Using PET-OMat-S in UPET 0.3.1, the density of 9 crystals that contain oxygen is calculated one candidate at a time until one lies within 0.2 g/cm³ of 8.3 g/cm³. The table below gives the known mean atomic mass of every candidate.

```
candidate             mean atomic mass (u)
Hf3VO8 (Amm2)                           60
Li4Nb3Mn3Te2O16 (Cm)                    35
VBO3 (R-3c)                             22
SiO2 (P3_121)                           20
V3O2F4 (Pmn2_1)                         29
CaZnC2O6 (R-3)                          23
YAgO2 (P6_3/mmc)                        57
Y4Zr3HfO14 (R-3m)                       47
Y2O3 (P-3m1)                            45
```

Earlier results for crystals that contain oxygen show that those with a higher mean atomic mass mostly have a higher density. This trend guides the choice of candidates.

For the first candidate, CaZnC2O6, the density comes out as 3.4 g/cm³.

Being below the target, this calls for a higher mean atomic mass. YAgO2, at 57 u, gives 5.7 g/cm³.

The result falls short of the target. The next candidate therefore has a higher mean atomic mass: Hf3VO8 (60 u), which gives 9.1 g/cm³.

After three runs, the search was closed without finding the sought crystal. The results indicate that a match requires mean atomic mass from 57 u to 60 u. None of the candidates not yet computed lies within these bounds. The best result was 9.1 g/cm³, obtained for Hf3VO8.